**Finding the strain along [010] under uniaxial stress that gives HfTiMo2C4 (C2/m) a chosen volume per atom**

This entry seeks the strain along [010] under uniaxial stress at which HfTiMo2C4 (C2/m) has a volume per atom of 10.780 Å³. A deviation of 0.008 Å³ is accepted. The runs use PBE in the unnamed plane-wave code. Runs are available only at the following settings: -3, -2, -1 and 0 %.

Starting at 0 % gives a value of 10.828 Å³.

It is known that stretching a crystal usually gives it more volume. The value reached so far is too high. The next run therefore uses -1 %. Its result is 10.775 Å³.

This value counts as a match for the target of 10.780 Å³. The search ends here.

A value of exactly 10.780 Å³ is expected near -0.91 %, by interpolation between the runs.